At what pressure does the density of K2NaAsCl6 (Fm-3m) come to 2.504 g/cm³, to within 0.020 g/cm³? I looked for it with r2SCAN, run in GPAW. I can only run it at 0, 1, 2 and 4 GPa.

At 0 GPa, the first result is 2.371 g/cm³. Right now the value is too low. Since pressure raises the density, I moved to 1 GPa. The value there is 2.459 g/cm³. The direction was right, the distance too short. The next run, at 2 GPa, gives 2.536 g/cm³. Between the neighbouring settings 1 GPa and 2 GPa, the result passes through 2.504 g/cm³. Neither of them lands within the tolerance, though. 2 GPa comes closest, with 2.536 g/cm³. If the result changed linearly between them, the target would sit at roughly 1.6 GPa.